Selecting among crystals that contain indium by effective electron mass

The task is to find, among 12 crystals that contain indium, a crystal with an effective electron mass of 0.28 mₑ. The tolerance is 0.01 mₑ. The calculations use r2SCAN in VASP, one candidate at a time. The geometries come from an earlier relaxation with PBE, a separate method.

Earlier calculations give the minimum direct gap of each candidate. The table lists them.

```
candidate,structure,minimum direct gap (eV)
AlInO3,R3m,2.872
AlIn3N4,P-43m,0.786
GaIn3O6,R3,1.836
In2SeS,Pmn2_1,1.845
GaIn3P4,Cm,0.882
InAlN2,P-4m2,1.435
YInPdO4,I4mm,0.997
Al3GaInN5,R3m,1.597
Ga2In3AsP4,R3m,0.727
Al3InN4,P-6m2,2.551
ScInN2,P4/nmm,1.027
AlInO3,R32,3.240
```

We use a rule from earlier results for crystals that contain indium. In these crystals, the effective electron mass mostly rises with the minimum direct gap. So a larger minimum direct gap points to a larger effective electron mass.

First, GaIn3O6 is calculated. Its effective electron mass is 0.18 mₑ.

This is below the target. A larger minimum direct gap should help. Al3InN4 has a minimum direct gap of 2.551 eV, and its result is 0.24 mₑ.

A straight line through the last two results puts the target at a minimum direct gap of about 3.028 eV. Among the remaining candidates, AlInO3 (R3m) comes nearest, at 2.872 eV. It gives 0.28 mₑ.

At 0.28 mₑ, AlInO3 (R3m) meets the target. This took three runs.